A hunt through crystals of three elements for a given transverse speed of sound

We look among 9 crystals of three elements for a transverse speed of sound of 3.85 km/s, within 0.10 km/s. The transverse speed of sound is computed for a single candidate at a time, using LDA in GPAW 26.7.0. The mean nearest-neighbour distance of every candidate is already known from earlier calculations. Here they are.

```
candidate,mean nearest-neighbour distance (Å)
TiAlCu (I4mm),2.5574
Li3HF2 (C2/c),1.9736
CsPbBr3 (cubic perovskite),3.1188
CdHgS2 (P-4m2),2.4978
SiSn3O8 (R-3),1.8902
TiTaGe2 (Amm2),2.6757
GaInP2 (P-4m2),2.4064
Al3As2P (P3m1),2.3955
KLaO2 (R-3m),2.5168
```

Earlier results give a useful hint, at least for crystals of three elements. The mean nearest-neighbour distances and transverse speeds of sound mostly move in opposite directions. So a candidate with a larger mean nearest-neighbour distance likely has a lower transverse speed of sound.

1. We start with Li3HF2. The result is 5.02 km/s.
2. To bring the value down, we need a larger mean nearest-neighbour distance. GaInP2 has 2.4064 Å and gives 3.02 km/s.
3. That falls short. Next is Al3As2P, whose mean nearest-neighbour distance is smaller at 2.3955 Å. The calculation yields 3.59 km/s.

The search has not found the crystal it was after. Its mean nearest-neighbour distance should be between 1.9736 Å and 2.3955 Å, judging by the results so far and by the rule that steered the search. None of the candidates not yet tried lies there. The nearest result was for Al3As2P, at 3.59 km/s.